Calculations with PET-OMat-S in UPET were used to determine at which strain along [001] under uniaxial stress the volume per atom of SrTiO3 (cubic perovskite) came to 12.357 Å³, within 0.005 Å³. Runs could be performed only at 0, +0.5, +1 and +1.5 %.

The first run, at 0 %, gave 12.258 Å³. At this stage the result was too low. It is known that stretching a crystal usually gives it more volume, so the search moved to +0.5 %. There the value was 12.290 Å³. A linear estimate from the last two runs put the target at about +1.55 %, so the next run was made at the nearest available setting, +1.5 %. It gave 12.354 Å³. That value was close enough to 12.357 Å³, and no further runs were made. In total the search took three runs.

For reference, the runs were gathered in the following table in chronological order.

| strain (%) | volume per atom (Å³) |
|---|---|
| 0 | 12.258 |
| 0.5 | 12.290 |
| 1.5 | 12.354 |